The question addressed here was at which pressure the band gap of Nb2SnO6 (P-3m1) would equal 0.92 eV to within 0.02 eV. It was answered with PBE calculations in GPAW. All crystal structures had been relaxed with r2SCAN before these calculations. The grid of settings comprised 0, 2, 4 and 6 GPa only.

A first calculation was made at 4 GPa and gave 0.97 eV. Since the value was above the target and one run gave no indication of direction, a second calculation was performed at 0 GPa, yielding 1.17 eV. The direction was therefore reversed, and the run at 6 GPa gave 0.86 eV. Although the target of 0.92 eV fell between the results of the adjacent settings 4 GPa and 6 GPa, neither was within the tolerance. The nearest result was 0.97 eV, obtained with 4 GPa. Interpolating linearly gave an estimate of about 4.9 GPa for the target.

In the order of execution, the runs described in this section were as follows.

| pressure (GPa) | band gap (eV) |
|---|---|
| 4 | 0.97 |
| 0 | 1.17 |
| 6 | 0.86 |